### Status of the search among crystals of space group Pmmm for a wanted longitudinal speed of sound

This search covers 8 crystals of space group Pmmm. The target is a longitudinal speed of sound of 4.76 km/s, with a tolerance of 0.07 km/s, and I calculate the candidates singly with PET-OMAD-S in UPET 0.3.1.

The mean atomic mass of each candidate is already known and is listed below.

| candidate | mean atomic mass (u) |
|---|---|
| ZrVSi2 | 50 |
| ZrNbSi2 | 60 |
| ZrTi7Si8 | 41 |
| LiYInP2 | 55 |
| Ta3VC4 | 80 |
| ZrTaSi2 | 82 |
| TiTaRe2 | 150 |
| ZrTiSi2 | 49 |

To choose the next candidate, I relied on earlier results for crystals of space group Pmmm: in these, a higher mean atomic mass mostly comes with a lower longitudinal speed of sound.

1. The first calculation, for ZrVSi2, gives 6.33 km/s.
2. Since the result is too high, I moved to TiTaRe2, whose mean atomic mass is higher at 150 u. The result is 4.74 km/s.

I therefore ended the search here, since this is the crystal I set out to find.